**Search over biaxial strain in the (0001) plane for a chosen volume per atom of SiC (P3m1)**

Question: at which biaxial strain in the (0001) plane does the volume per atom of SiC (P3m1) reach 10.048 Å³, within 0.030 Å³? Answered with PBEsol calculations in ABINIT. Calculations can be done at -1.5, -0.75, 0, +0.75 and +1.5 % only.

Run 1 at -0.75 % yields 10.178 Å³.
So far the result is too high. Because stretching a crystal usually gives it more volume, the search moves to -1.5 %. The result there is 10.041 Å³.
This is within the tolerance, so the search ends.